Calculations with SCAN in VASP, performed for one candidate at a time, were used to find which of 13 crystals of three elements has a minimum direct gap of 3.98 eV, within 0.20 eV. The crystal structures used here had previously been relaxed with r2SCAN.

Each candidate's mean atomic mass, known in advance, appears in the table below.

```
candidate,structure,mean atomic mass (u)
Zr3SiO8,Amm2,36
Ca2SnO4,Pbam,38
SiGeO4,Pmma,27
ZnCdO2,R3m,52
Al3Ga2Sb5,Imm2,83
AlIn3N4,Cm,53
WMoO6,Imma,47
NaLiO2,P6_3/mmc,15
ZnSnO2,I4_1/amd,54
HfSn3O8,Cmmm,55
Si2SnO6,C222,30
BiFeO3,R3c,63
ZnHgS2,Cm,83
```

Guided by earlier results for crystals of three elements, candidates were chosen on the basis that a higher mean atomic mass mostly goes with a smaller minimum direct gap among them. The first candidate, ZnHgS2, gives a minimum direct gap of 0.76 eV. Being too low, the value calls for a lower mean atomic mass. For Ca2SnO4, with 38 u, the result is 3.39 eV. Following the linear estimate of about 28 u for the mean atomic mass, the next candidate was SiGeO4 (27 u), which yields 4.71 eV. Next, Zr3SiO8 was chosen for its higher mean atomic mass of 36 u, since the previous value was too high. It yields 4.08 eV. Accordingly, this is the crystal being sought, found after four runs.